Which of 11 crystals that contain gold has a Debye temperature of 199.07 K, within 7.00 K? To find out, the Debye temperature is calculated with MACE-MPA-0 in MACE, one candidate at a time.

For each candidate, the table below gives its mean atomic mass, which is known beforehand.

| candidate | structure | mean atomic mass (u) |
|---|---|---|
| Cs2AuBiI6 | P4/mmm | 143.3 |
| LaYAu2O4 | P-3m1 | 85.7 |
| GaAuSe2 | R3m | 106.2 |
| Ni7Au | Fm-3m | 76.0 |
| AgAuPdSn | Pmn2_1 | 132.5 |
| Au2PtSnO4 | P-3m1 | 96.5 |
| Ni3Au | Imm2 | 93.3 |
| InCu2Au2Bi | I4mm | 140.8 |
| Al4CuAu | Cccm | 61.4 |
| SrCaAu4O8 | I-4 | 74.5 |
| Cu2AuPdSn2 | I4mm | 111.3 |

Within crystals that contain gold, earlier results link a higher mean atomic mass to a lower Debye temperature in most cases. That link steers the choice.

We begin with Al4CuAu. Its Debye temperature comes out as 293.53 K.

The result lies above the target. We move to a crystal with a higher mean atomic mass, Ni3Au (93.3 u), and get 312.17 K.

The value for Ni3Au moves the wrong way, showing that more than mean atomic mass matters. The search carries on. Since the result is too high, the search turns to AgAuPdSn, whose mean atomic mass is higher at 132.5 u. Its result is 154.39 K.

The result is too low. Aiming higher, we pick a candidate with a lower mean atomic mass, namely Cu2AuPdSn2 with 111.3 u, and obtain 195.86 K.

This is the crystal the search was looking for, found after four runs.